The target is a mean nearest-neighbour distance of 2.634 Å for ZrTiSi2 (Pmm2), within 0.002 Å. I varied the pressure and calculated each setting with PBEsol in VASP. I can only run it at 0, 3, 6 and 9 GPa.

I started at 3 GPa. That gives 2.654 Å.

The current value is too high. The relevant fact here is that pressure usually brings the atoms closer together. Following it, the next setting is 6 GPa. That run gives 2.643 Å.

Drawing a straight line through the last two points puts the target near 8.5 GPa. The nearest setting I can use is 9 GPa. It gives 2.634 Å.

That is close enough to the target of 2.634 Å, and I stopped there.